Among 11 crystals that contain zinc, we are looking for one whose band gap is 2.279 eV, to within 0.100 eV. Each candidate is calculated in turn with revPBE in GPAW 26.7.0. For the geometry, we relied on structures that had already been relaxed with PBE.

The table below lists the mean atomic mass of each candidate, which is already known.

| candidate | structure | mean atomic mass (u) |
|---|---|---|
| Mg2Zn2SeS3 | P3m1 | 44.3 |
| ZnHg2Te3 | Imm2 | 141.6 |
| MgHf2ZnO6 | Pmc2_1 | 54.3 |
| ZnCO3 | R-3c | 25.1 |
| ZnFe2Co | P4/mmm | 59.0 |
| MnZnAl9W | P-6m2 | 45.6 |
| ZnCd2TeSeS | Pmm2 | 88.1 |
| MgZn2CdO4 | Amm2 | 41.4 |
| MgZnTe2 | P-4m2 | 86.2 |
| MgZnGe2O6 | Pmc2_1 | 33.1 |
| Zn2Cd2SeS3 | P3m1 | 66.3 |

Earlier results for crystals that contain zinc show that those with a higher mean atomic mass mostly have a smaller band gap. We use this to guide the choice among the candidates. The first candidate is Mg2Zn2SeS3, and its band gap comes out at 1.843 eV. That is too low, so next we take a crystal with a lower mean atomic mass: MgZnGe2O6, whose mean atomic mass is 33.1 u. It gives 2.258 eV. This is the crystal we were looking for.